## Finding the strain along [100] under uniaxial stress that gives NbVO4 (Cmmm) a chosen mean nearest-neighbour distance

At which strain along [100] under uniaxial stress does the mean nearest-neighbour distance of NbVO4 (Cmmm) come to 1.9623 Å, within 0.0006 Å? The following runs with PBEsol in VASP 6.6.1 settle this. Runs are limited to -3, -2, -1 and 0 %, and no other setting can be chosen.

Our first setting is -3 %. The result is 1.9592 Å. So far the result is too low, and stretching a crystal usually moves its atoms apart. The search therefore moves to -2 %, on the side that corrects this, and obtains 1.9626 Å. Since this is close enough to 1.9623 Å, within the tolerance, no further runs are needed. The search took two runs in total.